The question here is which of 12 crystals that contain indium has a transverse speed of sound of 2.915 km/s, within 0.100 km/s. We calculate the transverse speed of sound one candidate at a time, with PET-OMAD-S in UPET 0.3.1. Each candidate's volume per atom is known from previous calculations and is listed below.

| candidate | structure | volume per atom (Å³) |
|---|---|---|
| Ga3InB2As6 | P3m1 | 20.4 |
| In2B2SbAs2P | C2 | 20.1 |
| YSc2In3N6 | Imm2 | 12.4 |
| GaIn2S3 | P-3m1 | 20.9 |
| AlInTl2Se4 | I-42m | 26.3 |
| In3SbAs2 | Imm2 | 30.2 |
| YScIn2N4 | C2/m | 12.6 |
| Mg2GaIn3O8 | R-3m | 12.2 |
| AlGaIn4AsP5 | Cm | 24.0 |
| YSc6InN8 | C2/m | 11.7 |
| InTlS2 | I4/mcm | 24.8 |
| Al2In4SbAs5 | Cm | 27.3 |

For crystals that contain indium, earlier calculations suggest that as volume per atom rises, transverse speed of sound tends to fall. The choice of the next candidate follows this trend. The first candidate is Ga3InB2As6, and its transverse speed of sound comes out at 2.717 km/s. Too low, so we pick a candidate with a smaller volume per atom. YScIn2N4 has 12.6 Å³ and gives 3.618 km/s. A linear estimate from the last two results points to a volume per atom of roughly 18.7 Å³. We take In2B2SbAs2P, at 20.1 Å³ the nearest one left, and obtain 2.862 km/s. Since the value is within the tolerance, this is the crystal the search was meant to find.